Which of the crystals that contain caesium reaches a chosen minimum direct gap

Using PBE+D3(BJ) in ABINIT, we calculate the minimum direct gap of 8 crystals that contain caesium one after the other until one reaches 4.394 eV within 0.200 eV. The table below lists the volume per atom for every candidate, taken from earlier calculations.

| candidate | structure | volume per atom (Å³) |
|---|---|---|
| CsClO3 | R3m | 20.17 |
| Cs2SnBr6 | Fm-3m | 35.89 |
| Cs2PbF6 | Fm-3m | 22.75 |
| CsBr | CsCl type | 40.03 |
| Cs2SiF6 | Fm-3m | 20.04 |
| Cs2GeF6 | Fm-3m | 20.83 |
| CsCl | CsCl type | 35.57 |
| CsAu | CsCl type | 37.96 |

The choice of the next candidate follows a trend seen in earlier results for crystals that contain caesium: a larger volume per atom mostly comes with a smaller minimum direct gap. For Cs2SiF6, our first candidate, the calculation yields 7.038 eV. Since the result exceeds the target, the next candidate has a larger volume per atom. We take CsCl (35.57 Å³) and find 5.250 eV. Too high a value calls for a larger volume per atom. With 40.03 Å³, CsBr fits, and its calculation yields 4.489 eV. This crystal matches the target 4.394 eV and ends the search after three runs.